For MgGe2SnN4 (Cm), we look for the biaxial strain in the (001) plane that gives a density of 5.265 g/cm³, to within 0.020 g/cm³. Each run is a PBEsol calculation in VASP 6.6.1. The choice is restricted to -2.4, -1.2, 0, +1.2 and +2.4 %, since these are the only settings at which a run can be made.

The search opens with a run at 0 %, which gives 5.364 g/cm³. So far the value is too high. Physics gives a clear hint here: stretching a crystal usually lowers its density. Following that hint, we move to +1.2 % and obtain 5.275 g/cm³. This meets the tolerance, and no further runs are needed.